Screening crystals that contain titanium for a target Young's modulus

I have 11 crystals that contain titanium to choose from, and I want one with a Young's modulus of 248.0 GPa within 10.0 GPa. I compute the Young's modulus for one candidate at a time, with HISS in the unnamed code. For each candidate, the mean nearest-neighbour distance from earlier calculations is listed below.

```
candidate,mean nearest-neighbour distance (Å)
HfTi2C3 (Immm),2.173
TiNiGe (half-Heusler),2.415
TiPtGe (half-Heusler),2.558
TiAlAg2 (P4/mmm),2.800
TiMnIrGe (F-43m),2.573
Ti2VC3 (Immm),2.093
Ti2SiGeO8 (I-4m2),1.712
TiZn2GeO6 (R3),1.885
Ti4NiPt3Ge4 (P-43m),2.478
Ti4Ni3PtGe4 (P-43m),2.439
Ti2NiPtGe2 (P-4m2),2.458
```

For crystals that contain titanium, the Young's modulus is mostly lower where the mean nearest-neighbour distance is larger, according to earlier results. This guided my choice. The first calculation, for TiPtGe, gives 203.3 GPa. Since the result is too low, I moved to Ti2NiPtGe2, whose mean nearest-neighbour distance is smaller at 2.458 Å. The result is 222.7 GPa. From a linear estimate over the last two runs, the mean nearest-neighbour distance should be about 2.328 Å. The closest remaining candidate is TiNiGe at 2.415 Å, which gives 252.6 GPa. With this result, I have found the crystal I was looking for, after three runs.